### Finding the pressure that gives CoRuSi4 (P4/mmm) a chosen lattice parameter c

The question is which pressure gives CoRuSi4 (P4/mmm) a lattice parameter c of 5.8578 Å, with a tolerance of 0.0050 Å. Runs with r2SCAN in the unnamed plane-wave code settle it. Our calculations admit no settings other than 0, 4, 8 and 16 GPa.

A first calculation at 16 GPa returns 5.7904 Å. So far the value is too low. Given that pressure usually shortens the lattice parameters, the search turns to 4 GPa, where the calculation yields 5.8583 Å. This meets the target 5.8578 Å within the tolerance and ends the search after two runs. To reach exactly 5.8578 Å, interpolation between the runs suggests about 4.09 GPa.